For SnO2 (Pbcn), which share of O replaced by F gives a lattice parameter a of 4.741 Å within 0.004 Å? Calculations with r2SCAN+D3(BJ) in the unnamed code answer this. Runs are possible at 0, 3.12, 6.25 and 12.5 % only.

The first run is at 6.25 %. It gives 4.760 Å.

The value is above target. To find the direction, we run at 3.12 %. Result: 4.743 Å.

That meets the target of 4.741 Å within the tolerance. No further runs are needed.